I want the biaxial strain in the (001) plane at which ThGe2 (I4_1/amd) has a volume per atom of 21.892 Å³, to within 0.030 Å³. The runs are PBEsol calculations in the unnamed code. I can only run the calculations at -2.25, -1.5, -0.75 and 0 %.

The first setting I try is 0 %. Result: 22.226 Å³. The last result is too high, and stretching a crystal usually gives it more volume. I therefore chose −1.5 % as the next setting. Result: 21.950 Å³. Still short of the target in the same direction, so next is −2.25 %. Result: 21.807 Å³. Between −2.25 % and −1.5 % there is no further setting to try. Their results bracket 21.892 Å³, but neither falls within the tolerance. I note −1.5 % as the closest, with 21.950 Å³, and a linear estimate of about −1.80 % for where 21.892 Å³ would be reached.